The search covers 14 crystals of space group Pmn2_1, looking for a band gap of 4.691 eV with a tolerance of 0.200 eV. Each candidate is calculated separately with TPSS in VASP. All structures were first relaxed with PBEsol and then used for these calculations.

Known values of mean atomic mass for the candidates are as follows.

```
candidate,mean atomic mass (u)
AlHO2,15
InCd2AgS4,72
ScHO2,19
Li3SbO4,26
Li3PO4,14
CoPdSiGe,67
AlInAsP,62
NbBiO4,61
SnSiO4,35
CoRuSiGe,65
AlSbAsP,64
ZrWO5,51
Pt2SiGe,123
Li3AsO4,20
```

The choice is guided by earlier results for crystals of space group Pmn2_1: in these, a higher mean atomic mass mostly comes with a smaller band gap. The first candidate is Li3SbO4, with a band gap of 2.936 eV. Since the result falls short of the target, the next choice is Li3PO4, whose mean atomic mass of 14 u is lower. It yields 6.324 eV. A straight line through the last two results puts the target at a mean atomic mass of about 20 u. Of the remaining candidates, Li3AsO4 comes nearest with 20 u and gives 4.666 eV. This is the crystal sought, and the search ends.